In this exercise, the effective hole mass of 13 crystals of three elements is calculated one at a time with PBE in VASP until one comes within 0.100 mₑ of 0.723 mₑ.

From earlier calculations, the band gap is already known for each candidate:

| candidate | structure | band gap (eV) |
|---|---|---|
| K3Na2Br5 | I4/mmm | 4.0 |
| CaZnTe2 | R-3m | 0.4 |
| HfCO4 | Cc | 4.3 |
| Mg2SO4 | P2/c | 1.2 |
| ScTaO4 | Pc | 3.0 |
| Lu2Ge2O7 | Fd-3m | 3.2 |
| Sc6InN7 | Immm | 0.4 |
| Ca3Sc2N4 | C2/c | 2.3 |
| ZnCd3Se4 | P-43m | 0.6 |
| MgZn5O6 | P3m1 | 1.0 |
| Na2PtO3 | Fddd | 1.5 |
| FeTeS | Pmn2_1 | 0.3 |
| ZnSiSb2 | I-42d | 0.3 |

In earlier results for crystals of three elements, crystals with a larger band gap mostly show a larger effective hole mass. That is the rule used here to select candidates.

The search begins with HfCO4, whose effective hole mass is 4.195 mₑ. That is too high, so the next candidate should have a smaller band gap: FeTeS, with 0.3 eV. It gives 0.718 mₑ. That is within the tolerance, so this crystal is the answer, found after two runs.